At which biaxial strain in the (10-10) plane does the mean nearest-neighbour distance of Tl2Ni3S2 (R-3m) come to 2.294 Å, within a tolerance of 0.003 Å? Calculations with PET-OMAD-S, carried out in UPET, are used to answer this. Runs were possible at -3, -1.5, 0, +1.5 and +3 % only, and the discussion below is confined to these settings.

The first calculation, at 0 %, gives 2.318 Å. At -1.5 %, the calculation gives 2.304 Å. This setting was selected because the preceding value was too high and because stretching a crystal usually moves its atoms apart. From the last two runs, a linear estimate gives about -2.6 %. Of the available settings, -3 % lies closest, and it yields 2.289 Å. It follows that none of the available settings satisfies the criterion. The target of 2.294 Å lies between the values obtained at -3 % and -1.5 %, two neighbouring settings, but each deviates by more than the tolerance. The smaller deviation belongs to -3 %, at 2.289 Å. By linear interpolation, the target would be reached at approximately -2.5 %.